**Volume per atom of crystals of space group P6_3 and selection of a candidate**

The aim is to identify which of 10 crystals of space group P6_3 has a volume per atom of 26.852 Å³, within 0.400 Å³. The volume per atom is calculated for one candidate at a time with r2SCAN in VASP 6.6.1.

The mean atomic mass is known for all candidates, as shown in the table.

\begin{tabular}{lr}
\hline
candidate & mean atomic mass (u) \\
\hline
KScSiO4 & 25 \\
CsAlSiO4 & 36 \\
Ge3As4 & 74 \\
NaAlSiO4 & 20 \\
RbAlSiO4 & 29 \\
NaBeAgF4 & 31 \\
CsNaBeF4 & 34 \\
La3AgGeS7 & 68 \\
SiSbAsO7 & 34 \\
KAlSiO4 & 23 \\
\hline
\end{tabular}

In earlier results for crystals of space group P6_3, the mean atomic mass and the volume per atom mostly rise together: a higher mean atomic mass goes with a larger volume per atom. This trend is used in selecting the next candidate. A first calculation for CsNaBeF4 gave a volume per atom of 17.790 Å³. To bring the value up, the next pick had a higher mean atomic mass. It was Ge3As4, whose mean atomic mass was 74 u, and the result was 26.766 Å³. The target of 26.852 Å³ is thereby met within the tolerance, and this crystal is identified as the one sought.